Target for La2Ga3Ir2Sb3 (Cm): a mean nearest-neighbour distance of 2.6695 Å, within 0.0008 Å. I vary the biaxial strain in the (001) plane and calculate each setting with PBE in SIESTA. The settings available to me are -1, 0, +1 and +2 %, and no others.

First run at -1 %: 2.6660 Å. The value so far is too low. Since stretching a crystal usually moves its atoms apart, I moved to +1 %, which gives 2.6755 Å.

Drawing a straight line through the last two results, I expect the target near -0.3 %. I run the closest setting, 0 %, and get 2.6700 Å. That is within the tolerance, so I stop here after three runs.